Picking one of the films that contain germanium by its ionisation energy

This section searches 11 films that contain germanium for one with an ionisation energy of 5.567 eV. A deviation of 0.100 eV is allowed. Each candidate is calculated separately with PBEsol in VASP. We begin with known values. The following table gives the mean nearest-neighbour distance of each candidate from earlier calculations.

```
candidate          crystal structure    film  mean nearest-neighbour distance (Å)
ZnGeN2(100)                   Pna2_1  13.6 Å                               1.8604
ZrGeO4(101)                   I4_1/a   4.4 Å                               1.7988
MgGeAs2(010)                  Pna2_1   4.2 Å                               2.3976
Ge4SnTe4Se(11-20)                R3m   6.3 Å                               2.6598
GeSnO4(100)                   Pmn2_1   9.2 Å                               1.8934
MgGeO3(100)                     C2/m  12.4 Å                               1.8123
Mg2Ge(111)              antifluorite   3.7 Å                               2.7116
SiGeN2O(010)                      Cm   4.5 Å                               1.6841
SiGeO4(010)                       Pc   7.1 Å                               1.6279
PbGeO3(001)                     C2/m  20.1 Å                               1.9475
Ge2SiN4(010)                  P2_1/m   4.5 Å                               1.7325
```

Earlier results for films that contain germanium show a trend. Those with a larger mean nearest-neighbour distance mostly have a lower ionisation energy. We use this to guide the choice.

First, Ge2SiN4(010) is calculated. The result is 6.053 eV.

The last result is above the target. So I looked for a larger mean nearest-neighbour distance. ZnGeN2(100) has a mean nearest-neighbour distance of 1.8604 Å and gives 5.517 eV.

The target of 5.567 eV is met within the tolerance. The search over crystals took two runs.